**Tuning the density of Ta4VN5 (P-6m2) through the biaxial strain in the (0001) plane**

To find the biaxial strain in the (0001) plane at which Ta4VN5 (P-6m2) has a density of 13.68 g/cm³, within 0.04 g/cm³, a series of r2SCAN calculations was run in GPAW. Only the settings -1.6, -0.8, 0, +0.8 and +1.6 % were available for the runs.

The search begins at 0 %, with a result of 13.49 g/cm³.

At this point the result is too low. It is known that stretching a crystal usually lowers its density. This points the search toward -0.8 %, where the value is 13.67 g/cm³.

The value is close enough to the target, and the search ends after two runs.